We look for the biaxial strain in the (111) plane at which the phonon-limited hole mobility at 300 K normal to the strained plane of ZnS (zinc blende) reaches 97 cm²/(V s), within 6 cm²/(V s), and answer this with r2SCAN calculations in VASP 6.6.1. Mobilities combine HSE06 bands (VASP) with GGA electron–phonon couplings (Quantum ESPRESSO). We restrict the search to -0.5, 0, +0.5 and +1 %, since the setup allows runs at these settings only.

We begin with a run at -0.5 %, which gives 31 cm²/(V s). At the outermost setting the first run gives a value that is too low. The remaining candidates all lie on one side, and the next run, with +0.5 %, gives 78 cm²/(V s). A linear estimate from the last two runs puts the target near +0.90 %. We run the nearest available setting, +1 %, and get 108 cm²/(V s). The results for the neighbouring settings +0.5 % and +1 % straddle 97 cm²/(V s), and neither is close enough. The search settles on +1 %, the closer of the two, with 108 cm²/(V s). A linear fit between them reaches the target at about +0.82 %.